# Tuning the in-plane stress of GeSnPb3C3 (Pm) through the biaxial strain in the (100) plane

It is to be determined at which biaxial strain in the (100) plane an in-plane stress of −1.706 GPa ± 0.300 GPa is obtained for GeSnPb3C3 (Pm). PBEsol calculations are run in GPAW for this. The runs are restricted to -2, -1, +1 and +2 %.

A first run at +2 % gives 2.966 GPa. It is known that more stretching needs more tensile stress. With the current value too high, the search was therefore moved to +1 %, which gave 1.555 GPa. Linear estimation from the last two runs points to about −1.3 %, so −1 % is used as the nearest setting. This yields −1.673 GPa. The target of −1.706 GPa is reached within the tolerance. No further settings were tried.